### Finding the share of P replaced by As that gives CdGeP2 (I-42d) a target density

At which share of P replaced by As does CdGeP2 (I-42d) attain a density of 4.6 g/cm³, within 0.1 g/cm³? HISS calculations in the unnamed code address this. The accessible settings are limited to 0, 25, 50, 75 and 100 %.

At 50 %, the initial calculation yields 5.2 g/cm³. Above target after one run, the search continues at 25 %, with a result of 4.9 g/cm³. The last step went the right way but not far enough, so 0 % is next. It gives 4.6 g/cm³. Agreement with the target of 4.6 g/cm³ is within the tolerance, which concludes the search after three runs.